Which of 13 crystals of three elements has a minimum direct gap of 4.002 eV, within 0.080 eV? We calculate the minimum direct gap for one candidate at a time with revPBE+D3(BJ) in CP2K.

From earlier calculations, the mean nearest-neighbour distance of every candidate is already known:

| candidate | mean nearest-neighbour distance (Å) |
|---|---|
| ZnIn2O4 (spinel) | 2.0884 |
| TlPbBr3 (cubic perovskite) | 3.1717 |
| ZnGeP2 (I-42d) | 2.3229 |
| Ge2CO2 (I-4m2) | 1.8473 |
| SiGeO4 (P6_3mc) | 1.6309 |
| AlInS3 (Cm) | 2.3951 |
| GaAlN2 (P4/mmm) | 2.0613 |
| Na3SbS3 (R3c) | 2.6288 |
| InCuTe2 (I-42d) | 2.6327 |
| RbNaO (P4/nmm) | 2.3855 |
| BiTeCl (P6_3mc) | 2.9898 |
| Zn3CdF8 (C2/m) | 2.0677 |
| In2Ge2O7 (C2/m) | 1.8320 |

Earlier results for crystals of three elements show that those with a larger mean nearest-neighbour distance mostly have a smaller minimum direct gap. This guides the choice of the next candidate. The first candidate is InCuTe2, with a minimum direct gap of 0.171 eV. Since the value is too low, the next choice is SiGeO4, with a smaller mean nearest-neighbour distance of 1.6309 Å. The calculation returns 4.050 eV. That identifies the crystal in question, which ends the search after two runs.